We want to find, among 12 crystals that contain zirconium, a crystal with a density of 6.87 g/cm³, allowing 0.20 g/cm³ either way. The density is calculated one candidate after another with PBEsol in Quantum ESPRESSO 7.5.

Each candidate is listed below together with its mean atomic mass, which is known beforehand.

| candidate | mean atomic mass (u) |
|---|---|
| ZrTiO4 (Pmc2_1) | 34 |
| Ba2ZrTiTe6 (P-3m1) | 118 |
| ZrSi3O8 (Pmmm) | 25 |
| Li4ZrTiO6 (C2) | 22 |
| Zr3Nb3Hg2 (R-3) | 119 |
| Zr6AlSiC4 (P-6m2) | 54 |
| ZrNbSiGe (Pmmm) | 71 |
| ZrHf5N6 (C2/m) | 89 |
| Zr2Cu3Ag (P3m1) | 80 |
| Zr2TiN3 (P2_1/m) | 45 |
| ZrHfB2 (P4/mmm) | 73 |
| ZrSi (NiAs type) | 60 |

To guide the choice, we use what earlier results for crystals that contain zirconium show, namely that a higher mean atomic mass usually comes with a higher density. For ZrSi3O8, our first candidate, the result is 4.56 g/cm³. We are below the target and therefore move to a higher mean atomic mass. For Zr6AlSiC4, at 54 u, we find 5.92 g/cm³. A straight line through the last two results puts the target at a mean atomic mass of about 74 u. Of the candidates left, ZrHfB2 comes nearest with 73 u, and it gives 8.60 g/cm³. If the last two results are joined by a straight line, the target falls at a mean atomic mass of about 61 u. The remaining candidate closest to this is ZrSi, with 60 u, and we find 4.94 g/cm³. Joining the last two results by a straight line, we expect the target near a mean atomic mass of 67 u. The closest remaining candidate is ZrNbSiGe, at 71 u, which yields 6.97 g/cm³. With this result the search ends, since the crystal matches the target of 6.87 g/cm³.